# Screening crystals of two elements for a chosen density

In this exercise, the density of 12 crystals of two elements is calculated candidate by candidate with HISS in the unnamed plane-wave code, until one is found at 15.77 g/cm³ within 0.50 g/cm³.

The table below gives the mean atomic mass of every candidate, which is known beforehand.

| candidate | mean atomic mass (u) |
|---|---|
| Pt2Rh (I4/mmm) | 164 |
| RuSi (Pnma) | 65 |
| Y2O3 (P-3m1) | 45 |
| Ru3W (P6_3/mmc) | 122 |
| Pd5Pt3 (R-3m) | 140 |
| NbN (NiAs type) | 53 |
| ZnS (P3m1) | 49 |
| In2Rh (antifluorite) | 111 |
| TiTe (WC type) | 88 |
| Al7Ru (Cmmm) | 36 |
| RuGe (Pnma) | 87 |
| PtBi2 (Pa-3) | 204 |

For crystals of two elements, earlier results indicate that the density is mostly higher where the mean atomic mass is higher. The choice of candidate is guided accordingly.

The search starts at NbN, whose calculated density is 8.56 g/cm³. Since the value is too low, the next candidate should have a higher mean atomic mass. We choose Pd5Pt3 (140 u), which gives 15.64 g/cm³. This meets the requirement, and the search is complete after two runs.